Search among crystals that contain nickel for a target density

This search runs through 10 crystals that contain nickel one at a time, calculating the density with PBE in VASP, until one gives 8.78 g/cm³ within 0.20 g/cm³. The candidates and their known mean atomic masses:

| candidate | structure | mean atomic mass (u) |
|---|---|---|
| CoNiCu2 | P2/m | 61.2 |
| FeNi6 | C2/m | 58.3 |
| Co10NiCu | P3m1 | 59.3 |
| Al2NiRu | P4mm | 53.4 |
| Ni3W2Si | P6_3/mmc | 95.3 |
| AlCo2Ni | Pmmm | 50.9 |
| In2Ni | I4/mcm | 96.1 |
| CrFeNi2P2 | P-62m | 47.9 |
| NiAg3 | I4/mmm | 95.6 |
| Ni2HgPb | P-6m2 | 131.3 |

Earlier results for crystals that contain nickel show that those with a higher mean atomic mass mostly have a higher density. This guides the choice of candidates.

The calculation for Ni2HgPb comes first and yields 11.75 g/cm³. Too high. A crystal with a lower mean atomic mass is chosen, Ni3W2Si (95.3 u), and gives 12.88 g/cm³. With Ni3W2Si, the value moved away from the target instead of toward it. The mean atomic mass is only a rough guide. The search proceeds. Since the value is above the target, the search moves to a lower mean atomic mass. CrFeNi2P2, at 47.9 u, yields 7.06 g/cm³. The last two results define a straight line that reaches the target at a mean atomic mass of about 61.9 u. The next candidate, CoNiCu2 (61.2 u), gives 8.88 g/cm³. This matches 8.78 g/cm³ within the tolerance. The search ends here.